The volume per atom of Nb2AsP (Imm2) is to be brought to 16.68 Å³, within 0.03 Å³, by choosing the biaxial strain in the (001) plane. The calculations use the unnamed code with PBE. Calculations can be done at -1, 0, +1 and +2 % and at no other setting.

Starting at 0 %, the result is 16.85 Å³. It is known that stretching a crystal usually gives it more volume. With the current value too high, the search continues at -1 %, which yields 16.68 Å³. This is within the tolerance, and the search ends.